## Screening crystals of space group Amm2 for a target mean nearest-neighbour distance

Among 10 crystals of space group Amm2, the workflow seeks one with a mean nearest-neighbour distance within 0.020 Å of 2.416 Å, calculating the mean nearest-neighbour distance with PBEsol in VASP for one candidate at a time. The mean atomic mass of each candidate is already known:

| candidate | mean atomic mass (u) |
|---|---|
| Zn3GaNi3As | 65 |
| Ta5Nb3N8 | 81 |
| PdRu5SiGe2 | 87 |
| NiWSi | 90 |
| Si7C | 26 |
| Hf3Co2RuB3 | 87 |
| BaSrTi2O6 | 42 |
| BaSi2PbO6 | 50 |
| NbMnC2 | 43 |
| MgPbO2 | 66 |

Among crystals of space group Amm2, earlier results show that a higher mean atomic mass mostly goes with a larger mean nearest-neighbour distance. This guides the choice of candidates. Starting with Ta5Nb3N8, the result is 2.191 Å. Too low. A candidate with a higher mean atomic mass is next, NiWSi (90 u), which gives 2.412 Å. With this crystal the target 2.416 Å is met, and the search ends after two runs.